Candidate by candidate, SCAN calculations in VASP test 9 point defects in crystals that contain aluminium for a maximum gap near the Fermi level within 0.07 eV of 2.20 eV.

Each candidate's change in volume per atom comes from earlier calculations and appears in the table below.

```
candidate   crystal structure                                                                 defect  change in volume (%)
Al5InP6                  C222                                             Te-doped, cell of 24 atoms                   2.5
Al4Sb3P                    Cm                                                               16.7% Te                   0.2
Al4CO4                 Cmc2_1                                                                12.5% S                   5.3
ScAlIn2N4               P-42m                                                                 25% Cd                   0.6
AlInAsP                  P3m1                                             Pb-doped, cell of 36 atoms                   2.3
MgAlGaO4                  R3m                                                                  25% N                   3.6
Ga3AlN4                 P-43m                                             Mg-doped, cell of 32 atoms                   1.6
AlGa5As4P2                 Pm                                                                 25% Ge                   0.2
AlSb                 wurtzite  Sn-doped, −0.75% biaxial strain in the (0001) plane, cell of 36 atoms                   0.3
```

Earlier data on point defects in crystals that contain aluminium suggest that the change in volume per atom and the maximum gap near the Fermi level rise together: a larger change in volume per atom mostly comes with a larger maximum gap near the Fermi level. The choice of candidates follows this. We begin with ScAlIn2N4 with 25% Cd, which gives 1.20 eV. The result falls short. The next candidate, Te-doped Al5InP6, has a larger change in volume per atom of 2.5 % and yields 1.69 eV. Since the value lies below the target, we choose MgAlGaO4 with 25% N for its larger change in volume per atom, 3.6 %. Its result is 1.32 eV. Here the rule of thumb fails: MgAlGaO4 with 25% N lands further from the target, and the change in volume per atom proves only a rough guide. The search continues. To raise the value, we try Al4CO4 with 12.5% S, with a change in volume per atom of 5.3 %, which is larger. It returns 2.25 eV. This is the crystal the search is after, found after four runs.